Runs with PET-OMat-S in UPET determine at which biaxial strain in the (001) plane the density of LaMn2Si2 (I4/mmm) comes to 5.86 g/cm³, within 0.01 g/cm³. Only the settings -3, -1.5, 0, +1.5 and +3 % are accessible to the calculations.

The first run, at 0 %, gives 5.94 g/cm³. The result so far is too high. The search continues on the side indicated by the fact that stretching a crystal usually lowers its density, with +3 % giving 5.78 g/cm³. By linear estimate from the last two runs, the target lies at about +1.5 %. The run at +1.5 %, the nearest setting available, gives 5.86 g/cm³. The result meets the target of 5.86 g/cm³ within tolerance, so the search stops here, after three runs.